## The band gap of BaSeS3 (P2_1/m) as a function of thickness of a film with (100) faces

The search concerns BaSeS3 (P2_1/m) and asks which thickness of a film with (100) faces brings its band gap to 1.084 eV, within 0.020 eV. The answer is obtained from PBEsol calculations in VASP. Calculations are available only at 5.4, 10.9, 16.3 and 21.7 Å.

Initially, a run is made at 10.9 Å. It returns 1.145 eV. The value lies above the target, but with only one point the direction in which to proceed is undetermined. A run at 21.7 Å gives 1.006 eV.

The target lies between the results at 10.9 Å and 21.7 Å, so the next run is made at 16.3 Å, between the two. It gives 1.086 eV. This is within the tolerance of the target, and the search ends here.

All runs are listed in the following table in the order of their execution.

```
thickness (Å)	band gap (eV)
10.9	1.145
21.7	1.006
16.3	1.086
```